Task: find the biaxial strain in the (001) plane at which Al3Sb2As (Imm2) has a volume per atom of 28.49 Å³, give or take 0.03 Å³. Each run uses PET-OMat-S in UPET. Bear in mind that the runs are limited to 0, +0.8, +1.6 and +2.4 %.

The first run is at 0 %. It gives 27.83 Å³.

So far the value is too low. Since stretching a crystal usually gives it more volume, the search moves to +1.6 %. The result is 28.28 Å³.

From the last two runs, a linear estimate gives roughly +2.35 %. The closest setting we can use is +2.4 %. There the value is 28.49 Å³.

That is close enough to 28.49 Å³. The search stops after three runs.